The question is which of 11 crystals of space group Cmmm has a bulk modulus of 251 GPa, within 7 GPa. The bulk modulus is calculated with PET-MAD-S 1.6 in UPET, for one candidate at a time.

The following table collects known values. It lists the mean nearest-neighbour distance of each candidate, as found in earlier calculations.

| candidate | mean nearest-neighbour distance (Å) |
|---|---|
| YSc2F9 | 2.0313 |
| TiAl6W | 2.6804 |
| V5Al | 2.5403 |
| Ti2TaNbN4 | 2.1454 |
| TaNb3Ru4 | 2.6602 |
| HfTa2C3 | 2.2422 |
| TaSi | 2.5731 |
| ThVB4 | 2.0193 |
| SnSiO4 | 1.8346 |
| In2Ag9Au | 2.9250 |
| ZrTiSi2 | 2.6491 |

Among crystals of space group Cmmm, the mean nearest-neighbour distance and the bulk modulus mostly move in opposite directions. So a larger mean nearest-neighbour distance points to a lower bulk modulus. This guides the next choice.

The search begins with YSc2F9, which gives 89 GPa. Since this is too low, SnSiO4 is chosen next. Its mean nearest-neighbour distance, 1.8346 Å, is smaller. It gives 253 GPa. This crystal is the one sought. The search took two runs.